Of 11 crystals that contain calcium, the one whose elastic constant C13 equals 28.68 GPa to within 3.00 GPa is to be identified. Calculations are done singly, with SevenNet-0 using SevenNet.

The candidates and their mean nearest-neighbour distance, as obtained in earlier calculations, are as follows.

| candidate | structure | mean nearest-neighbour distance (Å) |
|---|---|---|
| Ca2PbF6 | P-3m1 | 2.390 |
| Ca2FeSbO6 | P4/mmm | 2.094 |
| Ca2PbCl6 | P-3m1 | 2.907 |
| Ca2VMnO6 | P4/mmm | 2.044 |
| Ca2TaSnO6 | P4/mmm | 2.190 |
| SrCa6Ge | P4/mmm | 3.527 |
| Ca2PbBr6 | P-3m1 | 3.095 |
| CaLi5 | P6/mmm | 2.981 |
| CaV2PbO6 | P4/mmm | 2.089 |
| CaInAsO | P6_3mc | 2.310 |
| Ba2Ca2Zn3HgO8 | P4/mmm | 2.170 |

Among crystals that contain calcium, a larger mean nearest-neighbour distance has in earlier results mostly gone with a lower elastic constant C13, and the selection is made accordingly.

The search began with SrCa6Ge. Its elastic constant C13 came out as 14.62 GPa. The value lies below the target. The next calculation was for Ca2PbBr6, which has a smaller mean nearest-neighbour distance (3.095 Å), and the result was 29.46 GPa. The result matches the target of 28.68 GPa, so this is the crystal that was looked for. The search took two runs.